Finding the pressure that gives Pt (fcc) a chosen density

In this part I wanted to find out at which pressure the density of Pt (fcc) reaches 21.77 g/cm³, within 0.02 g/cm³. To answer this I ran calculations with MEAM in LAMMPS 22 Jul 2025. I could only run the calculations at 0, 1.5, 3 and 6 GPa.

I began with a run at 1.5 GPa, which gave 21.67 g/cm³. The value so far was too low. Since pressure raises the density, I moved to 6 GPa, which gave 21.98 g/cm³. The straight line through the two most recent points meets the target at about 3.0 GPa, so I chose 3 GPa as the nearest possible setting. This gave 21.77 g/cm³. Since this lies within the tolerance, I took it as the final result and stopped.